The volume per atom of BiSbTe3 (R3m) as a function of strain along [11-20] under uniaxial stress

The question here: at what strain along [11-20] under uniaxial stress does the volume per atom of BiSbTe3 (R3m) reach 32.02 Å³, within 0.02 Å³? We answer it with SevenNet-0+D3(BJ) calculations in SevenNet. Keep in mind that the runs are limited to -4.5, -3, -1.5 and 0 %.

At -3 %, the first result is 32.18 Å³.

The current value is too high. From physics, stretching a crystal usually gives it more volume, so the search moves on to -4.5 %. The result is 32.02 Å³. This is within the tolerance, and no further runs are needed.